This search varies the pressure for LaFeS3 (R3m). The target is a maximum atomic spin moment of 2.31 μB, give or take 0.03 μB. The calculations use PBE in SIESTA 5.4.2. We can run at 0, 1.5, 3, 4.5 and 6 GPa. No other settings are possible.

The first run, at 0 GPa, gives 2.82 μB.
The first run at an extreme setting gave a value that was too high. This leaves settings on one side only. We therefore try 3 GPa. The result is 2.45 μB.
A linear estimate from the last two runs points to about 4.1 GPa. We run at 4.5 GPa, the closest setting available. The result is 2.32 μB.
This is within the tolerance of the target, 2.31 μB. The search ends here, after three runs.